Finding the pressure at which Ag5Br4F (I4/mmm) reaches a target mean nearest-neighbour distance

For Ag5Br4F (I4/mmm), which pressure brings the mean nearest-neighbour distance to 2.5546 Å, within 0.0040 Å? We calculate it with PBEsol, using SIESTA. The settings we can actually compute are 0, 1.5, 3 and 6 GPa, and no others.

Starting from 1.5 GPa, we obtain 2.5296 Å. We are too low at the moment. We know that pressure usually brings the atoms closer together. That points to 0 GPa, which gives 2.5564 Å.

That lands within the tolerance around the target 2.5546 Å, and we stop. For exactly 2.5546 Å, interpolation gives a setting of about 0.10 GPa.